The aim is to establish the biaxial strain in the (11-20) plane for which the mean nearest-neighbour distance of MoP (WC type) lies within 0.0020 Å of 2.4520 Å. To this end, runs at several settings were made with PBEsol in VASP 6.6.1. Calculations can be performed only at the following settings: -2, -1, 0, +1 and +2 %.

The initial run is made at -2 %. It gives 2.4078 Å. At this stage the result is too low. It is known that stretching a crystal usually moves its atoms apart, and the search therefore moves to -1 %, where the value is 2.4228 Å. A straight line through the last two runs reaches the target at about +0.9 %. The nearest available setting is +1 %, which gives 2.4484 Å. Since the last result approached the target without reaching it, the setting is moved further on, to +2 %, yielding 2.4581 Å. The search ends without a setting that satisfies the tolerance. The closest result, 2.4484 Å, belongs to +1 %. The target of 2.4520 Å lies between the results for +1 % and +2 %, and a straight line between them meets it at about +1.4 %.